### Search among films that contain gallium for a set band gap

There are 12 films that contain gallium. We need one with a band gap of 1.760 eV within 0.070 eV. Each candidate is run separately with PBEsol in VASP 6.6.1.

Earlier calculations give the mean nearest-neighbour distance of each candidate:

| candidate | crystal structure | film | mean nearest-neighbour distance (Å) |
|---|---|---|---|
| Ga2PN(11-20) | R3m | 5.3 Å | 2.008 |
| ScTaAlGa(110) | Pmm2 | 7.1 Å | 2.721 |
| Al2Ga4Sb3As3(010) | Cm | 12.5 Å | 2.505 |
| Ga2InSbP2(100) | I-4m2 | 4.1 Å | 2.399 |
| GaIn2Sb3(010) | Imm2 | 20.3 Å | 2.713 |
| Ga4InSb5(11-20) | R3m | 8.8 Å | 2.659 |
| GaIn4AsP4(010) | Cm | 6.2 Å | 2.471 |
| GaCo3(0001) | P6_3/mmc | 4.0 Å | 2.399 |
| Ga2In3P5(100) | I-4m2 | 8.0 Å | 2.430 |
| GaIn2Sb2As(010) | Imm2 | 8.6 Å | 2.761 |
| GaAlP2(100) | Pmn2_1 | 7.7 Å | 2.321 |
| AlGa2AsP2(100) | I-4m2 | 3.9 Å | 2.312 |

For films that contain gallium, earlier results show a trend: those with a larger mean nearest-neighbour distance mostly have a smaller band gap. The search uses this.

We start with Ga2In3P5(100). Result: 1.101 eV.

The result is below target. We move to a smaller mean nearest-neighbour distance and pick AlGa2AsP2(100) (2.312 Å). Result: 1.722 eV.

This is the crystal in question, and the search is done.